Out of 13 indium-doped crystals, we look for a crystal whose change in volume per atom comes to 6.0 %, allowing 0.2 %. Its change in volume per atom is computed candidate by candidate with SevenNet-l3i5+D3(BJ) in SevenNet 0.13.0.

From earlier calculations, we know the distance to the site's neighbours of each candidate. The values are collected in the table below.

| candidate | crystal structure | defect | mean distance to neighbours (Å) |
|---|---|---|---|
| Si3Ge3N8 | P-6 | In-doped, cell of 28 atoms | 2.05 |
| Cd3Hg3Te4Se2 | P3m1 | In-doped, cell of 36 atoms | 2.74 |
| Zr2Sn2SeS7 | P3m1 | In-doped, cell of 36 atoms | 2.62 |
| MgZn2CdS4 | Amm2 | In-doped, cell of 32 atoms | 2.50 |
| Mg3SeS2 | P3m1 | In-doped, cell of 24 atoms | 2.56 |
| CdO | P4_2/mnm | In-doped, cell of 32 atoms | 2.10 |
| Si3Ge2SnN8 | C2 | In-doped, cell of 28 atoms | 2.10 |
| BaCrO2 | P4/mmm | In-doped, cell of 32 atoms | 2.26 |
| La2MgGeO6 | R-3 | In-doped, cell of 40 atoms | 2.12 |
| MgZnO2 | Cm | In-doped, cell of 36 atoms | 2.09 |
| WMoS4 | R3m | In-doped, cell of 24 atoms | 2.56 |
| Hf2TeSeS2 | Pm | In-doped, cell of 24 atoms | 2.79 |
| CaF2 | Pnma | In-doped, cell of 24 atoms | 2.45 |

Among indium-doped crystals, a larger distance to the site's neighbours has mostly gone together with a smaller change in volume per atom in earlier results, and the search uses this to decide which candidate to try.

Our first calculation is for In-doped BaCrO2, and it returns a change in volume per atom of 1.1 %. That result is too low, so a crystal with a smaller distance to the site's neighbours comes next: In-doped Si3Ge3N8, whose distance to the site's neighbours is 2.05 Å. It gives 5.9 %. With that, the search is over, since this crystal matches the target within the tolerance after two runs.